Calculations with CHGNet 0.3.0 in the chgnet package are used to find the biaxial strain in the (001) plane at which ZrNbPb2O6 (P4/mmm) has a volume per atom of 14.772 Å³, to within 0.030 Å³. At settings other than -1, 0, +1 and +2 %, no runs could be done.

We start at 0 %, which gives 14.410 Å³. Up to this point the value was too low. It is known that stretching a crystal usually gives it more volume, so the search moved to +1 % and obtained 14.594 Å³. The last two runs give a linear estimate of about +2.0 %. The nearest setting to this is +2 %, where the result is 14.788 Å³. The result lies close enough to 14.772 Å³ to count as a match, and the search stopped here.